We have 12 point defects in crystals that contain lead, and we want the one whose defect formation energy comes to 4.599 eV, give or take 0.200 eV. Each candidate gets its own r2SCAN+rVV10 calculation in the unnamed code.

From earlier calculations, we already know the outward shift of the neighbours of each candidate:

| candidate | crystal structure | defect | mean outward shift of neighbours (Å) |
|---|---|---|---|
| BaTi2PbO6 | Imm2 | Ti vacancy, cell of 29 atoms | 0.24 |
| Ti2SnPb3O9 | Cm | Pb vacancy (3-fold site), cell of 44 atoms | 0.13 |
| Pb2Bi2Te5 | P-3m1 | Te-on-Bi antisite, cell of 36 atoms | 0.12 |
| ZrTiPb2O6 | P4mm | Pb vacancy, cell of 29 atoms | −0.01 |
| SnPb5Te4S2 | Pm | S-on-Te antisite (site 1 of 4), cell of 24 atoms | −0.14 |
| CdPbPF | P4/nmm | Pb vacancy, cell of 31 atoms | 0.18 |
| Pb4TeSe3 | Pm-3m | Te vacancy, cell of 31 atoms | −0.17 |
| MgSn2Pb2Se5 | Imm2 | Sn vacancy (site 2 of 2), cell of 29 atoms | 0.09 |
| CdPbSeS | R3m | Se-on-Pb antisite, cell of 28 atoms | 0.17 |
| SnPbTeS | R3m | S vacancy, cell of 27 atoms | −0.07 |
| ScNbPb2O6 | Amm2 | O vacancy (next to 1 Nb), cell of 29 atoms | 0.29 |
| ZrTi2Pb3O9 | Cm | Zr-on-Pb antisite (5-fold site), cell of 30 atoms | −0.16 |

Earlier results for point defects in crystals that contain lead show that those with a larger outward shift of the neighbours mostly have a higher defect formation energy, and we use this to guide the choice.

Starting with the S vacancy in SnPbTeS, the defect formation energy is 2.380 eV.

With the value below the target, the Pb vacancy in ZrTiPb2O6 is tried next for its larger outward shift of the neighbours of −0.01 Å. The result is 4.725 eV.

So this crystal is the one we wanted, and we are done.